# Li2O (antifluorite): adjusting thickness of a film with (110) faces to reach a given electron affinity

At what thickness of a film with (110) faces does the electron affinity of Li2O (antifluorite) reach 1.453 eV, within 0.005 eV? We answer this with PW91 calculations in GPAW. All structures were relaxed with PBE before these calculations. The settings open to us are limited to 4.9, 8.2, 11.5 and 14.7 Å.

The run at 11.5 Å comes out at 1.468 eV.

That is too high, and one run does not show which way to go, so we tried 8.2 Å next, which gives 1.515 eV.

The result moved away from the target, so the next run is at 14.7 Å, in the opposite direction, giving 1.455 eV.

That is within the tolerance of the target, so the search stops here.